The search covers 12 films that contain tungsten, with the aim of finding a surface energy of 1.185 J/m² (tolerance 0.100 J/m²). Candidates were calculated one after another with PBE in SIESTA 5.4.2.

The table below lists the mean nearest-neighbour distance of each candidate as known from earlier calculations.

| candidate | crystal structure | film | mean nearest-neighbour distance (Å) |
|---|---|---|---|
| BaWO4(001) | I4_1/a | 9.7 Å | 1.96 |
| TaWMo(100) | Fmm2 | 4.7 Å | 2.55 |
| TaW2(001) | Fmmm | 13.5 Å | 2.74 |
| WMoN(110) | I4_1md | 4.5 Å | 1.99 |
| WMo(010) | Cmmm | 6.7 Å | 2.69 |
| NbWO4(100) | Cmmm | 7.0 Å | 1.95 |
| W3Mo2(100) | C2/m | 19.5 Å | 2.68 |
| NbWMo(010) | Fmm2 | 9.1 Å | 2.73 |
| WN(10-10) | wurtzite | 10.0 Å | 2.00 |
| Rh3W(0001) | P6_3/mmc | 6.5 Å | 2.64 |
| W2Mo(001) | I4/mmm | 14.2 Å | 2.70 |
| Ni4W(001) | I4/m | 7.1 Å | 2.46 |

Within films that contain tungsten, earlier results link a larger mean nearest-neighbour distance to a higher surface energy in most cases. The candidates were chosen on this basis. Starting with Ni4W(001), the surface energy comes out as 3.057 J/m². The value lies above the target. BaWO4(001), whose mean nearest-neighbour distance is smaller at 1.96 Å, was calculated next and gives 0.432 J/m². To raise the result, a candidate with a larger mean nearest-neighbour distance was selected: WN(10-10), with 2.00 Å. It gives 1.153 J/m². The result matches the target of 1.185 J/m² within the tolerance, so this is the crystal sought.